**Sc2S3 (C2/m): adjusting thickness of a film with (010) faces to reach a chosen mean nearest-neighbour distance**

The question here is which thickness of a film with (010) faces gives Sc2S3 (C2/m) a mean nearest-neighbour distance of 2.531 Å, within 0.002 Å. We calculate the mean nearest-neighbour distance with PET-OMat-S, using UPET 0.3.1. We can only run the calculations at 5.5, 10.9, 16.4 and 21.9 Å.

The search starts at 16.4 Å, where the result is 2.524 Å. We are below the target but cannot yet tell which way to go, so we run at 5.5 Å as well. This gives 2.482 Å. Since the last step moves the result away from the target, we turn around and run at 21.9 Å. It yields 2.532 Å. This meets the target of 2.531 Å within the tolerance, and the search finishes after three runs.